At which biaxial strain in the (0001) plane does the density of Al2PN (R3m) come to 2.86 g/cm³, within 0.01 g/cm³? This is determined by calculations with PBEsol in Quantum ESPRESSO. The search is confined to -3, -1.5, 0, +1.5 and +3 %, since runs are possible at these settings only.

The first run, at 0 %, gives 2.75 g/cm³.

The result so far is too low, and stretching a crystal usually lowers its density. On that basis the search continues with -3 %, which returns 2.87 g/cm³.

That meets the target of 2.86 g/cm³ within the set tolerance, so no further runs are needed.